**Selecting a crystal with a target effective electron mass from crystals that contain zinc**

We searched 11 crystals that contain zinc for a crystal whose effective electron mass equals 0.690 mₑ to within 0.008 mₑ, calculating one candidate at a time with r2SCAN in VASP.

Earlier calculations had given the band gap of every candidate. These values are collected in the following table.

| candidate | band gap (eV) |
|---|---|
| Zn4Te2SeS (Cm) | 1.4 |
| Zn3Cd3Te5Se (P3m1) | 0.8 |
| Zn5Cd3S8 (P3m1) | 1.7 |
| ZnCdSe2 (P-4m2) | 1.3 |
| ZnBeSn2As4 (I-4) | 0.8 |
| Zn2CdO3 (R3) | 0.6 |
| Zn2CdO3 (Cmc2_1) | 0.7 |
| Zn5SeS4 (Imm2) | 2.4 |
| RbZn2BH2O3 (R32) | 4.7 |
| Zn7HgTe8 (Pm) | 1.3 |
| Zn2Ag4Si2S5O3 (P1) | 1.3 |

For crystals that contain zinc, previous results indicated that a larger band gap was mostly accompanied by a larger effective electron mass. This trend was used to choose the next candidate.

The first candidate was Zn3Cd3Te5Se, for which the effective electron mass came out as 0.128 mₑ. The next candidate, Zn5SeS4, was chosen for its larger band gap of 2.4 eV, because the previous value was too low. It gave 0.180 mₑ. As the last result was too low, the search moved to a larger band gap and took RbZn2BH2O3 (4.7 eV), giving 0.692 mₑ. With this result, the crystal that was looked for had been found.